Using GPAW with PBEsol, we look for the share of Zn replaced by Mg at which the band gap of Zn2SiSnO6 (R3) comes to 2.81 eV, to within 0.06 eV. Runs are possible only at 0, 25, 50, 75 and 100 %.

First run: 25 %, giving 2.58 eV. One point cannot show which way raises the value, so a second run is made at 0 %: 2.32 eV. A straight line through the last two runs reaches the target at about 47 %. The nearest available setting, 50 %, gives 2.84 eV. The target of 2.81 eV is met within the tolerance, and the search is complete after three runs.

The table gives every run in order of execution.

```
share replaced (%)  band gap (eV)
25                           2.58
0                            2.32
50                           2.84
```